We look for a volume per atom of 19.4 Å³, within 0.4 Å³, among 11 crystals of space group P-3m1. The candidates are calculated one after the other with PBEsol, run in SIESTA 5.4.2.

The mean atomic mass of every candidate is known beforehand and is shown below.

| candidate | mean atomic mass (u) |
|---|---|
| Zn2CdSb2 | 97 |
| Al3Pd2 | 59 |
| LiTiSe2 | 53 |
| CuAg3Sn4 | 108 |
| SrMg2N2 | 33 |
| CuPdSn2 | 102 |
| SrCd2As2 | 92 |
| Ba2NaLiPd2H6 | 44 |
| Mg3Bi2 | 98 |
| PtWTe4 | 148 |
| CrAg2O2 | 60 |

In earlier results for crystals of space group P-3m1, crystals with a higher mean atomic mass mostly show a larger volume per atom. The choice of candidate follows this trend.

The first candidate is CrAg2O2, which gives 12.8 Å³. The value is below the target. We therefore choose CuPdSn2, which has a higher mean atomic mass of 102 u, and obtain 19.2 Å³. That value is near enough to the target, and we stop here with this crystal.